### Tuning the maximum zone-centre phonon frequency without LO shift of SiO2 (P3_121) through the pressure

To find the pressure at which SiO2 (P3_121) attains a maximum zone-centre phonon frequency without LO shift of 1127.57 cm⁻¹, within 1.00 cm⁻¹, we performed a series of PBEsol calculations with VASP. Since runs are possible only at 0, 3, 6 and 9 GPa, the answer is restricted to these values.

We began at 0 GPa, where the calculation yields 1140.46 cm⁻¹. With the first run at the edge of the range giving too high a value, the search could continue in one direction only, and the run at 3 GPa then gave 1127.79 cm⁻¹. This value lies within the tolerance, so the search was complete after two runs.